### Selecting from films that contain arsenic by electron affinity

We look among 13 films that contain arsenic for one whose electron affinity equals 4.12 eV to within 0.04 eV. Each candidate in turn receives an LDA calculation in SIESTA. Before these calculations, we relax the crystal structures with PBE. The following table gives, for every candidate, the band gap known from earlier calculations.

```json
[
  {"candidate": "Ga2In3AsP4(11-20)", "crystal structure": "R3m", "film": "4.1 Å", "band gap (eV)": 1.800},
  {"candidate": "AlIn2SbAs2(100)", "crystal structure": "Imm2", "film": "6.5 Å", "band gap (eV)": 0.331},
  {"candidate": "InAs(11-20)", "crystal structure": "wurtzite", "film": "8.7 Å", "band gap (eV)": 1.000},
  {"candidate": "Ga3SbAsP(11-20)", "crystal structure": "P3m1", "film": "4.1 Å", "band gap (eV)": 1.461},
  {"candidate": "MgSnAs2(110)", "crystal structure": "I-42d", "film": "8.7 Å", "band gap (eV)": 0.824},
  {"candidate": "GaIn2Sb2As(11-20)", "crystal structure": "P3m1", "film": "6.7 Å", "band gap (eV)": 0.359},
  {"candidate": "GaAlAs2(100)", "crystal structure": "Pmn2_1", "film": "6.1 Å", "band gap (eV)": 0.910},
  {"candidate": "ScAsO4(110)", "crystal structure": "I4_1/amd", "film": "9.7 Å", "band gap (eV)": 2.941},
  {"candidate": "Al5AsP4(100)", "crystal structure": "I-4", "film": "8.8 Å", "band gap (eV)": 0.540},
  {"candidate": "Al2Ga3As5(100)", "crystal structure": "Imm2", "film": "6.1 Å", "band gap (eV)": 0.345},
  {"candidate": "AlGa2In2As5(11-20)", "crystal structure": "R3m", "film": "8.4 Å", "band gap (eV)": 1.074},
  {"candidate": "GaInBAs3(11-20)", "crystal structure": "P3m1", "film": "5.9 Å", "band gap (eV)": 0.152},
  {"candidate": "Al6SbAs4P(010)", "crystal structure": "Cm", "film": "18.4 Å", "band gap (eV)": 0.800}
]
```

The choice of the next candidate follows a trend seen in earlier results for films that contain arsenic: a larger band gap mostly comes with a smaller electron affinity.

We begin with InAs(11-20), which gives 4.27 eV.

We are above the target and move to Ga3SbAsP(11-20), whose band gap of 1.461 eV is larger. This gives 3.83 eV.

A straight line through the last two results puts the target at a band gap of about 1.157 eV. Among the remaining candidates, AlGa2In2As5(11-20) comes nearest (1.074 eV), and it gives 4.12 eV.

The result meets the target of 4.12 eV, so this crystal is the one sought.